At which biaxial strain in the (001) plane does the effective electron mass of Y2TeO2 (I4/mmm) reach 1.73 mₑ, within 0.01 mₑ? Calculations with PBEsol in FLEUR MaX-R8.1 answer this. The possible settings are -1, 0, +1 and +2 %. Values between them were not calculated.

At 0 %, the first result is 1.98 mₑ. This is too high. One run does not show which way to go. A second run is made at +1 %. It gives 1.87 mₑ.

A straight line through the last two runs reaches the target at about +2.3 %. The nearest available setting is +2 %. It gives 1.73 mₑ. The search ends at +2 %. The value there is 1.73 mₑ, which meets the target.